Aim of this experiment: find the share of Ag replaced by Na that brings the transverse speed of sound of AgCl (rock salt) to 1.8 km/s (tolerance 0.1 km/s). Method: PBEsol, as implemented in VASP. Each run must use one of the settings 0, 25, 50 and 100 %. Other settings are not available.

We start at 0 % and obtain 1.1 km/s. Because the opening run was made at an extreme setting and already gave a value that is too low, the search can only move in one direction. We continue with 50 %, which yields 1.8 km/s. That is close enough to the target, and no further run is needed.